### Share of Mn replaced by Cr needed for a given volume per atom in MnCoGe (P6_3/mmc)

Calculations with r2SCAN, run in VASP, were used to find the share of Mn replaced by Cr that brings the volume per atom of MnCoGe (P6_3/mmc) to 12.68 Å³, allowing a deviation of 0.01 Å³. Calculations for this entry are available only at 0, 25, 50, 75 and 100 %.

Starting at 75 %, the calculation gives 12.64 Å³. The value is too low so far, and with a single data point the direction is not yet known. The second run, at 100 %, comes out at 12.59 Å³. By a linear estimate from the last two runs, the target should lie near 55 %. Using the closest available setting, 50 %, gives 12.66 Å³. A straight line through the last two runs reaches the target at about 36 %. The nearest available setting is 25 %, which gives 12.72 Å³. The search ends without a setting inside the tolerance. The target of 12.68 Å³ lies between the results for 25 % and 50 %, which are neighbours among the available settings, but both miss it. The closest is 50 %, with 12.66 Å³. Interpolating linearly between them places the target at roughly 42 %.

The following table gathers all of these runs in the order in which they were carried out.

```
share replaced (%)  volume per atom (Å³)
75                                 12.64
100                                12.59
50                                 12.66
25                                 12.72
```